The electron affinity of MgZnCdO3 (P3m1) should come to 4.230 eV, within 0.020 eV. I search over the thickness of a film with (11-20) faces, with HSE06@PBE in GPAW. Before computing the values, I relaxed the structures with PBE. The available settings are 5, 6.7, 8.4 and 10.1 Å, and nothing in between.

I start at 10.1 Å. It gives 4.317 eV. Since the first run sat at an extreme setting and gave too high a value, only one direction is left to search. The next run used 8.4 Å. It gave 4.227 eV. That meets the target: 8.4 Å, with 4.227 eV.